Here the mean nearest-neighbour distance of LiCl (rock salt) should come out at 2.74 Å, within 0.01 Å. The unknown is the share of Cl replaced by Br. We search for it with r2SCAN runs in the unnamed plane-wave code. Bear in mind that the runs are limited to 0, 25, 50, 75 and 100 %.

Run one, at 50 %, returns 2.65 Å. The value is below the target. To find out which way to move, we add a run at 0 %. This gives 2.56 Å. That took us further from the target. A run on the other side, at 75 %, gives 2.70 Å. Fit a straight line to the last two points. It meets the target at about 96 %. So the next run is at 100 %, the nearest setting, and gives 2.74 Å. This meets the target of 2.74 Å. We stop here.